For Y2ScAlO6 (P-6m2), the biaxial strain in the (0001) plane giving a volume per atom of 12.459 Å³, within 0.009 Å³, was sought. The runs used PBEsol in VASP. Runs were available for -0.5, 0, +0.5 and +1 %, and only for these.

At 0 %, the starting point, the result was 12.518 Å³. The value so far was too high. Because stretching a crystal usually gives it more volume, the next run used -0.5 %, which gave 12.455 Å³. Since this met the target within the tolerance, the search was complete after two runs. Exactly 12.459 Å³ corresponded to about -0.468 %, by interpolation between the runs.